### Finding a target refractive index within crystals that contain sulfur

Using PBEsol in VASP, we calculate the refractive index of 15 crystals that contain sulfur one by one until a value of 2.875, within 0.040, is found. The table below lists the band gap of the candidates, as obtained in earlier calculations.

```
candidate   structure  band gap (eV)
K4Li4Se3S        I4mm            2.7
MgCdS2           R-3m            1.3
LiGaS2          P-3m1            1.4
Au6AsPS6           R3            1.4
MgZn2Cd3S6         C2            1.6
RbNaS3         Cmc2_1            1.2
PbSO3          P2_1/m            3.3
Zn3PbSe2S2       Cmm2            0.7
Mg3ZnS2O2        Cmmm            2.2
Rb4SnS4         P-43m            2.0
Sr4Se3S         Pm-3m            2.1
RbKS3          Cmc2_1            1.3
Sc2CuAgS4       I-42m            1.4
BeCd3S4         I-42m            1.6
KPH2SO3            Cm            4.6
```

Earlier results for crystals that contain sulfur show that those with a larger band gap mostly have a lower refractive index. This tendency guides the choice among the candidates.

The search begins with BeCd3S4. Its refractive index is 2.477. With the result below the target, we continue with Zn3PbSe2S2, whose band gap is smaller at 0.7 eV. It gives 2.887. This value agrees with the target of 2.875 within the tolerance, so this crystal is the one looked for.